PbTe (rock salt): finding the strain along [111] under uniaxial stress that gives a chosen density

Which strain along [111] under uniaxial stress puts the density of PbTe (rock salt) at 7.98 g/cm³, within 0.01 g/cm³? Calculations with HSE06 in the unnamed code settle it. Runs are only available at 0, +1.2, +2.4 and +3.6 %.

At +1.2 % the result is 8.00 g/cm³. The value is too high, and since stretching a crystal usually lowers its density, the next run uses +2.4 %. It gives 7.97 g/cm³. That meets the target of 7.98 g/cm³ within the tolerance, so no further runs are needed. For exactly 7.98 g/cm³, interpolation gives about +2.00 %.